Searching crystals that contain sulfur for a given minimum direct gap

This section looks for one among 10 crystals that contain sulfur with a minimum direct gap of 3.155 eV, within 0.070 eV. Candidates are calculated one at a time with PBE in CP2K 2026.2. The structures used here come from an earlier relaxation with r2SCAN. The candidates and their known values of mean atomic mass are shown below.

```
candidate      structure  mean atomic mass (u)
Mg6TeSO12            R-3                    25
MgCdS2              R-3m                    50
Pb2SeS              C2/m                   131
ZnS            NiAs type                    49
Ca3Zn2CdSe3S3       P31m                    58
AlGaIn6S8           Amm2                    65
CdZnS2              P3m1                    60
KNiPS4          P4_2/mnm                    37
La3AgSnS7           P6_3                    72
MgHg3S4               Pm                    94
```

The choice is guided by earlier results. For crystals that contain sulfur, those with a higher mean atomic mass mostly show a smaller minimum direct gap.

The search starts with Ca3Zn2CdSe3S3. It gives 1.550 eV.

Since this is too low, Mg6TeSO12 is chosen next. Its mean atomic mass, 25 u, is lower. It gives 3.152 eV.

That matches the target. No further crystal needs to be checked.